Goal: find the pressure at which the volume per atom of ReMoTe4 (P-6m2) equals 23.117 Å³ to within 0.100 Å³. Method: r2SCAN+rVV10 calculations in VASP. Only the following settings can be used in a run: 0, 2, 4 and 6 GPa.

Starting at 4 GPa, the calculation gives 23.911 Å³.

At this point the result is too high. It is known that pressure lowers the volume per atom. Applying this, the next setting is 6 GPa, and the run gives 23.138 Å³.

No further runs are needed, because this value is within the tolerance. In total, the search took two runs.